**Finding a crystal with a set density among crystals that contain arsenic**

Which of 11 crystals that contain arsenic has a density of 7.51 g/cm³, within 0.10 g/cm³? Candidates are calculated one at a time, using MACE-MPA-0 in MACE. For every candidate, the mean atomic mass is already known:

| candidate | structure | mean atomic mass (u) |
|---|---|---|
| Ga6Sb3AsP2 | P31m | 76.71 |
| KZn4AsO3 | P-6m2 | 47.06 |
| AlIn5As5P | Pm | 83.89 |
| AlGa3Sb3As | Amm2 | 84.54 |
| Nb4As2O | P-6m2 | 76.78 |
| La3Pd3As4 | I-43d | 103.57 |
| Ga2InAs3 | C222_1 | 79.84 |
| GaIn4As5 | R3m | 90.36 |
| Ge2As2O | Cmc2_1 | 62.22 |
| AlGa3InAs4N | Cm | 66.47 |
| Ga2InSbAs2 | I-4m2 | 87.64 |

Earlier results cover crystals that contain arsenic. In these, the density is mostly higher where the mean atomic mass is higher. The search uses this as a guide.

The first candidate is Ga2InSbAs2. Its density comes out at 5.23 g/cm³.

Too low. La3Pd3As4, with a higher mean atomic mass of 103.57 u, comes next. It yields 7.52 g/cm³.

This crystal fits the requirement. No further candidates are needed.